Search over strain along [010] under uniaxial stress for the density of WMo3Se2S6 (Pm)

The strain along [010] under uniaxial stress giving WMo3Se2S6 (Pm) a density of 6.31 g/cm³ (within 0.01 g/cm³) is sought. Each run uses PBE+D3(BJ) in GPAW. Runs are available only at -1, -0.5, 0, +0.5 and +1 %.

Initial setting 0 %, result 6.35 g/cm³.

Because stretching a crystal usually lowers its density, a value that is too high calls for a step toward +1 %. Run at +1 %: 6.31 g/cm³. The result is close enough to 6.31 g/cm³. Search ends.